Which of 10 crystals of three elements has a basal-plane lattice thermal conductivity at 300 K of 20.31 W/(m K), within 2.00 W/(m K)? The basal-plane lattice thermal conductivity at 300 K is calculated for one candidate at a time, with r2SCAN in the unnamed plane-wave code. The candidates are listed below together with their known mean atomic mass.

```
candidate  structure  mean atomic mass (u)
AlGa4N5          R3m                    38
BiVO4       I4_1/amd                    54
Cd2TeSe        I-42d                   108
Zn2TeS           R3m                    73
Ga3AlAs4        P3m1                    67
Zn3Te2S         P3m1                    81
Cd3TeS2         P3m1                    88
Al3Ga2P5       I-4m2                    38
AlIn2As3        P3m1                    80
ZnCd3Te4        P3m1                   114
```

Among crystals of three elements, a higher mean atomic mass has mostly been found together with a lower basal-plane lattice thermal conductivity at 300 K in earlier results, and the selection was guided accordingly.

Ga3AlAs4 is calculated first. A basal-plane lattice thermal conductivity at 300 K of 38.81 W/(m K) is obtained. With the result too high, AlIn2As3 is taken next, as its mean atomic mass of 80 u is higher. It gives 21.54 W/(m K). The target 20.31 W/(m K) is thereby met, so this crystal was taken as the one looked for.